The target is a lattice parameter a of 5.76 Å for InP (zinc blende), to within 0.02 Å. The setting varied is share of In replaced by Ga, and each run uses MACE-MPA-0 in MACE. The data cover the settings 0, 25, 50, 75 and 100 % and no others.

At 100 %, the starting point, the result is 5.51 Å.

Too low a value at the very first setting, which lies at one end of the range, leaves settings on one side only. Of these, 75 % is tried next and gives 5.64 Å.

Drawing a straight line through the two latest results puts the target near 52 %. At 50 %, the nearest setting, the result is 5.75 Å.

Here the result is close enough to 5.76 Å to fall within the tolerance, which ends the search.